Among 10 crystals of space group P-3m1 that contain chlorine, one was sought with a band gap of 1.998 eV, within 0.200 eV. The PBEsol calculations, run in GPAW, took one candidate at a time. For each candidate, the volume per atom was known from previous calculations. These values are collected in the following table.

```json
[
  {"candidate": "Y3Si2Cl", "volume per atom (Å³)": 23.476},
  {"candidate": "Cs2GaCuCl6", "volume per atom (Å³)": 26.505},
  {"candidate": "Cs5RbCl6", "volume per atom (Å³)": 39.996},
  {"candidate": "Rb2LiRhCl6", "volume per atom (Å³)": 24.770},
  {"candidate": "Rb2CuBiCl6", "volume per atom (Å³)": 27.900},
  {"candidate": "Rb2CuSbCl6", "volume per atom (Å³)": 26.990},
  {"candidate": "Cs2NaCl3", "volume per atom (Å³)": 33.804},
  {"candidate": "Li2AuCl3", "volume per atom (Å³)": 17.981},
  {"candidate": "KTlCl2", "volume per atom (Å³)": 30.890},
  {"candidate": "Rb2CuAsCl6", "volume per atom (Å³)": 25.378}
]
```

For crystals of space group P-3m1 that contain chlorine, earlier results suggested that a larger volume per atom usually meant a larger band gap, so the search followed that lead.

First came Y3Si2Cl, and its band gap turned out to be 0.000 eV.

Since the value was below the target, KTlCl2 was tried next, with a larger volume per atom of 30.890 Å³. The result was 3.503 eV.

Joining the last two results with a straight line suggested a volume per atom near 27.705 Å³. Rb2CuBiCl6, at 27.900 Å³, was the nearest remaining choice and gave 1.937 eV.

This crystal met the target, and the search ended there.